Which of 10 crystals that contain gallium reaches a mean nearest-neighbour distance of 2.9585 Å within 0.0300 Å? We answer this by calculating each candidate in turn with PET-OMAD-S in UPET 0.3.1. Each candidate comes with a known mean atomic mass, listed below.

| candidate | mean atomic mass (u) |
|---|---|
| GaPd (CsCl type) | 88.1 |
| AlGaB2P4 (P3m1) | 30.3 |
| ScGaO3 (Cm) | 32.5 |
| LaGaBi2Br3 (P4/mmm) | 123.8 |
| Al2Ga3As5 (R3m) | 63.8 |
| GaAlN2 (Pmc2_1) | 31.2 |
| AlGaIn2SbAs3 (Pmm2) | 84.1 |
| GaIn5N6 (P31m) | 60.7 |
| Ga5InAs4P2 (Pm) | 68.8 |
| Ga4BiSb3 (P-43m) | 106.6 |

Earlier work on crystals that contain gallium shows the mean nearest-neighbour distance mostly rising together with the mean atomic mass, so candidates with a higher mean atomic mass are expected to have a larger mean nearest-neighbour distance. Our first calculation, on AlGaB2P4, returns 2.0766 Å. Since the value lies below the target, we choose a higher mean atomic mass and calculate Ga4BiSb3 (106.6 u), which gives 2.6619 Å. The result falls short of the target. We therefore pick LaGaBi2Br3, whose mean atomic mass is higher at 123.8 u, and obtain 2.9638 Å. This crystal is the one the search looks for, so it ends here.